I want to find the biaxial strain in its plane at which W2TeSe3 (single layer) has a minimum direct gap of 1.103 eV, within 0.020 eV. For this I use r2SCAN+SOC in VASP. Keep in mind that the only settings I am able to compute are 0, +0.8, +1.6 and +3.2 %.

Starting at 0 %, I find 1.182 eV. My first run used a setting at one end of the range, and the value came out too high. That leaves settings on one side only, so I try +1.6 % next, which gives 1.007 eV. From a straight line through the two latest points I estimate about +0.72 %. So I run at +0.8 %, the nearest setting available, and find 1.092 eV. This is close enough to the target of 1.103 eV, and the search ends after three runs.

The next table gathers the runs described so far, listed in the order I ran them.

<table>
<tr><th>strain (%)</th><th>minimum direct gap (eV)</th></tr>
<tr><td>0</td><td>1.182</td></tr>
<tr><td>1.6</td><td>1.007</td></tr>
<tr><td>0.8</td><td>1.092</td></tr>
</table>